## Searching crystals of space group R32 for a given formation energy

The task is to find, among 11 crystals of space group R32, a crystal whose formation energy is −2.787 eV/atom to within 0.100 eV/atom. I run LDA calculations in GPAW for one candidate after another. From earlier calculations I already know the volume per atom of each candidate:

| candidate | volume per atom (Å³) |
|---|---|
| Au5Sb | 17.915 |
| Ni3Se2 | 14.074 |
| Au5Sn | 17.618 |
| Zr3Ti3Hg2 | 18.361 |
| LaYCo2O6 | 10.143 |
| Zr3Nb3Hg2 | 18.904 |
| LaAl2InO6 | 10.210 |
| Ni3S2 | 12.472 |
| Au5Pd | 16.428 |
| BaCO3 | 16.165 |
| AlGaO3 | 9.064 |

Earlier results on crystals of space group R32 link a larger volume per atom to a higher formation energy in most cases, and I rely on that when picking candidates. First I calculate Ni3S2, which gives −0.563 eV/atom. Since the value is too high, I choose a crystal with a smaller volume per atom, namely AlGaO3 at 9.064 Å³. Its result is −2.782 eV/atom. With this crystal I have found the one with −2.787 eV/atom, after two runs in all.